This example shows how to search for the strain along [100] under uniaxial stress that brings the volume per atom of FeCoNi (Imm2) to 11.17 Å³, within 0.01 Å³. Each run is a MACE-MPA-0 calculation in MACE. Runs are possible at -2, -1, 0, +1 and +2 %, and at no other settings in between or beyond these.

At 0 %, the first run comes out at 11.27 Å³. At the moment the value is too high. It helps to recall that stretching a crystal usually gives it more volume. Following this, we choose -1 %, and the result is 11.22 Å³. If we draw a straight line through the last two results, it meets the target at roughly -2.0 %. We therefore run at -2 %, the closest available setting, and get 11.17 Å³. That is close enough to the target of 11.17 Å³, and we can stop.